To find out at which biaxial strain in the (001) plane the maximum zone-centre phonon frequency without LO shift of GaSb (zinc blende) equals 216.9 cm⁻¹ to within 0.6 cm⁻¹, a series of PBEsol calculations was run in the unnamed plane-wave code. Only the settings -2, -1, 0, +1 and +2 % were available for the runs.

A first run was made at −1 % and gave 222.7 cm⁻¹. This value is higher than the target, and to find out which way to go a second run was made at +1 %, which gives 216.9 cm⁻¹. This value is sufficiently close to the target, and so no further runs were needed.